## Exercise: matching a lattice parameter a within a set of crystals of space group R3 that contain oxygen

Problem: which of 11 crystals of space group R3 that contain oxygen has a lattice parameter a of 5.51 Å, within 0.02 Å? The lattice parameter a is calculated for one candidate at a time with PBE in SIESTA 5.4.2.

For every candidate, the mean atomic mass is known in advance:

<table>
<tr><th>candidate</th><th>mean atomic mass (u)</th></tr>
<tr><td>YSc2AlO6</td><td>30.18</td></tr>
<tr><td>Li2NbBiO6</td><td>41.18</td></tr>
<tr><td>YAlIn2O6</td><td>44.15</td></tr>
<tr><td>TiAl3O6</td><td>22.48</td></tr>
<tr><td>HfZn2GeO6</td><td>47.79</td></tr>
<tr><td>Mg2GeSnO6</td><td>33.59</td></tr>
<tr><td>AlGa3O6</td><td>33.21</td></tr>
<tr><td>LaScAl2O6</td><td>33.38</td></tr>
<tr><td>ScAlGa2O6</td><td>30.74</td></tr>
<tr><td>Al2GaInO6</td><td>33.45</td></tr>
<tr><td>GaIn3O6</td><td>51.02</td></tr>
</table>

Earlier results for crystals of space group R3 that contain oxygen show that those with a higher mean atomic mass mostly have a larger lattice parameter a. This guides the choice of the next candidate. To start, we take ScAlGa2O6, which gives 5.12 Å. Too low, then. Next is HfZn2GeO6, whose mean atomic mass of 47.79 u is higher, and it yields 5.22 Å. As the value falls short of the target, the next candidate should have a higher mean atomic mass. This is GaIn3O6, at 51.02 u, which gives 5.50 Å. Here we have found the crystal in question, and no further run is needed.